The question is which share of S replaced by Se gives InS (Pnnm) a band gap of 0.65 eV, with a tolerance of 0.02 eV. Runs with optB86b-vdW in VASP settle it. We take the crystal structures from relaxations carried out beforehand with PBEsol. Our calculations admit no settings other than 0, 25, 50, 75 and 100 %.

The first run, at 50 %, gives 0.62 eV.

This value is too low, and one run does not tell us which way to go, so we add a second run at 75 %. It gives 0.40 eV.

The last run lies further from the target than the one before, so we cross to 25 %. It returns 0.70 eV.

Both 25 % and 50 %, two adjacent settings, miss the tolerance, although their results enclose the target 0.65 eV. The best available choice is 50 %, with 0.62 eV. Linear interpolation between the two results gives about 41 % as the point where the target lies.

The table that follows records each of these runs, arranged in the order in which they took place.

| share replaced (%) | band gap (eV) |
|---|---|
| 50 | 0.62 |
| 75 | 0.40 |
| 25 | 0.70 |